Locating the biaxial strain in the (001) plane that yields a desired mean nearest-neighbour distance for Ga3Sb2As (I-4m2)

Using UPET with PET-OMat-S+D3(BJ), we search for the biaxial strain in the (001) plane that brings the mean nearest-neighbour distance of Ga3Sb2As (I-4m2) to 2.559 Å within 0.003 Å. Runs can be carried out only at -3, -1.5, 0, +1.5 and +3 %, with no intermediate settings.

The first run, at +1.5 %, gives 2.587 Å.

The value obtained so far is too high. It is known that stretching a crystal usually moves its atoms apart, so the search moves to -1.5 % and obtains 2.559 Å. The result is close enough to the target of 2.559 Å, so no further runs are needed.